The share of Y replaced by Al at which Y3Sc4N7 (C2/m) reaches a target mean nearest-neighbour distance

For Y3Sc4N7 (C2/m), we search for the share of Y replaced by Al that brings the mean nearest-neighbour distance to 2.23 Å. A result within 0.01 Å counts as a match. The method is PBE, and the program is VASP 6.6.1. The runs are limited to 0, 33.3, 66.7 and 100 %.

We start at 66.7 %. The result is 2.18 Å. The result is too low. One run is not enough to show the direction. So we also run at 33.3 %, which gives 2.23 Å. So the target of 2.23 Å is met within the tolerance. It took two runs.